For BN (P6_3/mmc), the biaxial strain in the (0001) plane is varied until the minimum direct gap comes to 3.79 eV, within 0.02 eV. The calculations use PBE in VASP. Structure relaxation was done separately, with rVV10, before these calculations. Calculations are limited to -2.4, -1.2, 0, +1.2 and +2.4 %.

Run 1, at 0 %: 3.59 eV. The value is too low, and a single point gives no direction. A second run at -1.2 % gives 3.69 eV. A straight line through the last two runs reaches the target at about -2.4 %. The nearest available setting is -2.4 %, which gives 3.78 eV. This is within the tolerance, and the search ends after three runs.